For Co2NiRh (Pmm2), I searched for the share of Co replaced by Ru that brings the lattice parameter b to 4.139 Å ± 0.001 Å. All runs used PBE in the unnamed code. The available settings are limited to 0, 6.25, 12.5 and 25 %, and I have no runs at any other value.

I started at 6.25 % and obtained 4.130 Å.

With the value too low and only one run done, I chose 12.5 % as a probe. It gave 4.139 Å. The result lies within the tolerance of the target, so no further runs are needed.